The mean nearest-neighbour distance of Ba2TiRuO6 (P4/mmm) is to be brought to 2.115 Å, within 0.002 Å, by adjusting the biaxial strain in the (001) plane. All runs use PBEsol in Quantum ESPRESSO 7.5. The admissible settings are limited to -3, -2, -1 and 0 %.

The first run, at 0 %, gives 2.142 Å. At this stage the result is too high. It is known that stretching a crystal usually moves its atoms apart. The search therefore moves to -1 %, where the value is 2.129 Å. The straight line through the previous two results meets the target at about -2.1 %. Taking the nearest available setting, -2 %, the value obtained is 2.114 Å. The target of 2.115 Å is met at -2 %, with 2.114 Å. The search took three runs.

The complete record of runs, in the order in which they were made, is as follows.

```
strain (%),mean nearest-neighbour distance (Å)
0,2.142
-1,2.129
-2,2.114
```